**Mean nearest-neighbour distance of CdSe (wurtzite) as a function of pressure**

Calculations with LDA in VASP determine the pressure at which the mean nearest-neighbour distance of CdSe (wurtzite) comes to 2.56 Å, within 0.01 Å. The available settings are limited to 0, 2, 4 and 6 GPa.

The first run, at 0 GPa, gives 2.61 Å. It is known that pressure usually brings the atoms closer together. The value so far being too high, 2 GPa was chosen next and gave 2.58 Å. A linear estimate from the last two results puts the target near 3.3 GPa. The closest setting is 4 GPa, which gives 2.56 Å. This meets the target of 2.56 Å within the tolerance, and the search stops after three runs.